Which of the crystals of space group C2/m that contain carbon has the wanted density?

Using r2SCAN in GPAW, I calculate the density of one candidate at a time until one of 14 crystals of space group C2/m that contain carbon reaches 4.343 g/cm³, within 0.500 g/cm³.

The following list shows the mean atomic mass of all candidates, which is available before the search begins.

| candidate | mean atomic mass (u) |
|---|---|
| W6C5 | 106 |
| Hf2TaNb2C5 | 78 |
| Ta6WC7 | 97 |
| Ta3Nb2C5 | 79 |
| Ta2VMoC4 | 70 |
| Cr2Al2C3 | 28 |
| Na2CO3 | 18 |
| Hf6CN5 | 96 |
| ZrVC2 | 42 |
| Cr6C5 | 34 |
| Li2CO3 | 12 |
| Ti2Ta3C5 | 70 |
| ZrTi2MoC4 | 41 |
| Mo6C5 | 58 |

For crystals of space group C2/m that contain carbon, earlier results suggest that the density is mostly higher where the mean atomic mass is higher. I let this guide the search.

The first candidate is W6C5. Its density comes out as 16.064 g/cm³.

The result lies above the target. Next I take Cr2Al2C3, with a lower mean atomic mass of 28 u, and obtain 4.434 g/cm³.

This crystal meets the requirement, so no further candidates need to be checked.